The question was at which share of Se replaced by S the mean nearest-neighbour distance of MoSe2 (single layer) would come to 2.51 Å, with a tolerance of 0.01 Å. Calculations with GFN1-xTB in tblite were used to answer it. Runs could be carried out only at 0, 33.3, 66.7, 83.3 and 100 %.

The search began with a run at 0 % and a result of 2.57 Å. The opening run sat at one end of the range of settings, and its result was too high. That left settings on one side only, and the run at 33.3 % that followed gave 2.51 Å. That result was close enough to 2.51 Å, so the search stopped after two runs.